Screening films with (10-10) faces by electron affinity

The aim is to find, among 9 films with (10-10) faces, one with an electron affinity of 2.8 eV to within 0.1 eV. Each candidate was calculated in turn with r2SCAN+rVV10 in VASP. All structures were relaxed with PBEsol before these calculations. For each candidate, the band gap from earlier calculations is as follows:

| candidate | crystal structure | film | band gap (eV) |
|---|---|---|---|
| Ge(10-10) | P6_3/mmc | 10.4 Å, H-capped | 0.9 |
| MgO(10-10) | wurtzite | 14.3 Å | 3.4 |
| AlN(10-10) | wurtzite | 10.8 Å | 3.1 |
| InN(10-10) | wurtzite | 12.3 Å | 0.3 |
| ScGaO3(10-10) | P6_3/mmc | 8.6 Å | 1.9 |
| GaN(10-10) | wurtzite | 5.5 Å | 2.2 |
| SiC(10-10) | NiAs type | 5.0 Å | 0.3 |
| SnC(10-10) | wurtzite | 15.4 Å, H-capped | 1.8 |
| LiBr(10-10) | wurtzite | 7.2 Å | 5.8 |

The choice is guided by earlier results for films with (10-10) faces: in these, a larger band gap usually comes with a smaller electron affinity.

Starting with GaN(10-10), we obtain 3.7 eV.

Too high. A larger band gap should help, so MgO(10-10) (3.4 eV) comes next, giving 2.3 eV.

The last two results, taken on a straight line, point to a band gap near 3.0 eV. Next is AlN(10-10), closest at 3.1 eV. It gives 2.8 eV.

That identifies the crystal sought, and no further candidates are needed.